The task is to pick, from 10 crystals of three elements, a crystal with a density of 3.47 g/cm³ within 0.30 g/cm³. We calculate the density with PET-OMAD-S in UPET, one candidate at a time.

For each candidate, the mean atomic mass is known in advance, as listed here.

| candidate | structure | mean atomic mass (u) |
|---|---|---|
| MgZnAg6 | P4/mmm | 92 |
| Zn3Se2S | P3m1 | 64 |
| Ta3Nb5N8 | Pm | 70 |
| LuPtBi | half-Heusler | 193 |
| HfNbAl6 | Cmmm | 54 |
| Ga4SiSn3 | I-42m | 83 |
| Ga4P3N | Cm | 48 |
| MgZn3Ag2 | Cmcm | 73 |
| MgIrAs2 | R3m | 92 |
| Al4As3P | Cm | 45 |

In earlier results for crystals of three elements, the mean atomic mass and the density mostly rise together, those with a higher mean atomic mass having a higher density. We follow this trend in choosing.

Starting with LuPtBi, we obtain 13.44 g/cm³. Since the result is too high, we move to HfNbAl6, whose mean atomic mass of 54 u is lower. Its result is 5.52 g/cm³. Being above the target, this points to a lower mean atomic mass, so we try Al4As3P at 45 u. It yields 3.39 g/cm³. This is the crystal we wanted, and the search ended after three runs.